We want to find the share of Br replaced by S at which the lattice parameter a of RbBr (rock salt) reaches 6.833 Å, within 0.003 Å. We answer this with calculations using PBEsol in GPAW. The runs are limited to 0, 6.25, 12.5 and 25 %.

We begin with a run at 25 %. It gives 6.788 Å. The search started at one end of the range, and the result was too low. That leaves only the settings on one side. I chose 12.5 % for the next run. The result was 6.824 Å. The last change was in the right direction. It was not enough, so we go on to 0 %. This gives 6.843 Å. The last two runs give a linear estimate of about 6.6 %. The nearest available setting is 6.25 %. It gives 6.833 Å. That is close enough to the target of 6.833 Å. The search stops here.